## Crystals that contain copper screened for a target formation energy

Calculations with rev-vdW-DF2 in VASP are used to identify which of 11 crystals that contain copper has a formation energy of -0.91 eV/atom, to within 0.04 eV/atom. They are done one candidate at a time. Earlier calculations give the mean nearest-neighbour distance for each candidate, as shown below.

| candidate | mean nearest-neighbour distance (Å) |
|---|---|
| Al3NiCuIr (P4mm) | 2.5417 |
| FeCuI4 (P2/m) | 2.7370 |
| AlCuBrN (R3m) | 2.0565 |
| CuRu5 (P-6m2) | 2.6129 |
| ZnCu2SnO4 (I4mm) | 1.9984 |
| InCu2Au (P4/mmm) | 2.7499 |
| Zn3CuGe2O6 (P4mm) | 2.0325 |
| AlCuS2 (Amm2) | 2.3522 |
| Cu2WS4 (I-42m) | 2.2671 |
| CuPt7 (Fm-3m) | 2.7673 |
| Ca3Cu2Cl2O4 (I4/mmm) | 2.2404 |

Earlier results for crystals that contain copper show that those with a larger mean nearest-neighbour distance mostly have a higher formation energy. This guides the choice of the next candidate.

Starting with InCu2Au, the formation energy is found to be -0.04 eV/atom. Since the value lies above the target, AlCuS2 follows, with its smaller mean nearest-neighbour distance of 2.3522 Å. It yields -0.61 eV/atom. A straight line through the last two results puts the target at a mean nearest-neighbour distance of about 2.1429 Å. Of the remaining candidates, AlCuBrN comes nearest (2.0565 Å), and it gives -0.04 eV/atom. The result for AlCuBrN moved away from the target, against the rule of thumb, so the mean nearest-neighbour distance is not all that counts. The search continues. Since the value lies above the target, ZnCu2SnO4 follows, with its smaller mean nearest-neighbour distance of 1.9984 Å. It yields -0.91 eV/atom. This agrees with the target of -0.91 eV/atom within the tolerance, which identifies the crystal sought after four runs.